Which of 11 crystals of space group Im-3m has a Young's modulus of 53 GPa, within 9 GPa? We calculate the Young's modulus candidate by candidate with PET-OMAD-S in UPET. Before the search starts, we list the formation energy of each candidate from earlier calculations.

```
candidate  formation energy (eV/atom)
Mg4Tl3Ag                        -0.08
LiSc3Pd4                        -0.79
AlGa3Ir4                        -0.53
TiRu4Si3                        -0.83
Nb7Au                           -0.04
Mg3CdAg4                        -0.21
Mg4Ag3Au                        -0.34
AgSe3                           -0.01
ScTi3Ru4                        -0.70
YSc3Cu4                         -0.24
VRh12Sb3                        -0.30
```

Among crystals of space group Im-3m, a higher formation energy has mostly gone together with a lower Young's modulus in earlier results, and the search makes use of this.

Candidate one is VRh12Sb3, which yields 273 GPa. Since the result is too high, we go to a higher formation energy: AgSe3, at -0.01 eV/atom, gives 53 GPa. This crystal matches the target of 53 GPa, and the search stops after two runs.